Screening crystals of space group P-3m1 that contain aluminium by basal-plane phonon-limited resistivity at 300 K

Here we go through 14 crystals of space group P-3m1 that contain aluminium, calculating the basal-plane phonon-limited resistivity at 300 K of one at a time with r2SCAN in the unnamed plane-wave code, until one reaches 40.5 μΩ cm within 1.0 μΩ cm.

The table below lists the Drude plasma energy of each candidate, taken from earlier calculations.

\begin{tabular}{lr}
\hline
candidate & Drude plasma energy (eV) \\
\hline
Al3NiRu2 & 5.2 \\
Al2Cu & 7.7 \\
Al2Ni & 6.4 \\
AlCo2Ge2 & 4.1 \\
TiAl & 4.5 \\
Al3Pt2 & 5.5 \\
Al3Ni2 & 5.4 \\
YAl2Si2 & 4.7 \\
AlGa2Co2 & 4.9 \\
Al3Ni2Rh & 6.3 \\
Al3CoNi2 & 5.7 \\
Al3NiCu2 & 6.7 \\
AlCo2Si2 & 4.5 \\
Y3Mg2Al & 3.2 \\
\hline
\end{tabular}

Among crystals of space group P-3m1 that contain aluminium, a higher Drude plasma energy has in earlier results mostly gone with a lower basal-plane phonon-limited resistivity at 300 K, and we use this to pick the next candidate.

Our first choice is AlGa2Co2, with a result of 17.3 μΩ cm.

That falls short. A crystal with a lower Drude plasma energy is next, namely AlCo2Ge2 at 4.1 eV, giving 12.3 μΩ cm.

The rule of thumb fails for AlCo2Ge2, whose result lies further from the target. So the Drude plasma energy is only part of the story, and we go on. Since the value is too low, we move to Y3Mg2Al, which has a lower Drude plasma energy (3.2 eV). The result is 40.1 μΩ cm.

This crystal is the one we were looking for.